Which of 15 crystals that contain zinc has a maximum zone-centre phonon frequency without LO shift of 459.5 cm⁻¹, within 20.0 cm⁻¹? We calculate the maximum zone-centre phonon frequency without LO shift for one candidate at a time, with PBEsol in the unnamed plane-wave code. For each candidate, the mean nearest-neighbour distance from earlier calculations is listed below.

```
candidate,structure,mean nearest-neighbour distance (Å)
LaZnAuSb2,P3m1,2.759
Zn5TeSeS3,R3m,2.368
ZnNiPb2,P-3m1,2.628
ZnCdSe2,R-3m,2.690
Zn3PbS4,P3m1,2.377
Zn2CdTe2S,Cm,2.467
ZnCdHg4S6,Cm,2.444
ZnPt,NiAs type,2.551
ZnSnN2,R3m,2.037
Zn2CdHgS4,R3m,2.388
Mg2Zn3TeSe4,R3m,2.493
Zn3GeO4,P4/mmm,2.103
ZnCd2C3N6,C2/m,1.498
ZrZnO3,R-3,2.035
MgZnCdO3,Cm,2.003
```

Earlier results for crystals that contain zinc show that those with a larger mean nearest-neighbour distance mostly have a lower maximum zone-centre phonon frequency without LO shift. This guides the choice.

We start with LaZnAuSb2. Its maximum zone-centre phonon frequency without LO shift comes out as 180.0 cm⁻¹.

This is too low, so next is a crystal with a smaller mean nearest-neighbour distance: ZnPt, with 2.551 Å. It gives 190.4 cm⁻¹.

The result is below the target, so the next candidate has a smaller mean nearest-neighbour distance. Zn5TeSeS3, at 2.368 Å, gives 327.4 cm⁻¹.

A straight line through the last two results meets the target at a mean nearest-neighbour distance of about 2.192 Å, so we calculate Zn3GeO4, the nearest remaining at 2.103 Å, and get 468.2 cm⁻¹.

With the target, 459.5 cm⁻¹, met, this is the crystal sought. The search ends after four runs.